Among 11 crystals that contain sulfur, which one reaches a formation energy of −0.48 eV/atom, within 0.03 eV/atom? We calculate the formation energy with PBEsol in Quantum ESPRESSO 7.5, candidate by candidate. The table gives the known mean atomic mass of each candidate:

```
candidate   structure  mean atomic mass (u)
Tl3AsSe2S          Cm                   125
CdHgSeS          Pmm2                   106
BaPbSO6         F-43m                    53
RbLiS2           P3m1                    39
Mg7CdTe2S6       P3m1                    46
ZnS            P6_3mc                    49
Mg2SeS             Cm                    40
ZnHgS2          P-4m2                    83
HfZnCu2S4         I-4                    62
Cd5HgS6         P-3m1                    80
NaIn3Ag2S6       C2/m                    65
```

Among crystals that contain sulfur, a higher mean atomic mass mostly goes with a higher formation energy. Earlier results show this. It guides which candidate to try next. We calculate HfZnCu2S4 first. Its formation energy is −0.81 eV/atom. Too low. The next choice is ZnHgS2, whose mean atomic mass is higher, at 83 u. Its result is −0.48 eV/atom. This is the crystal we wanted. No further candidates are needed.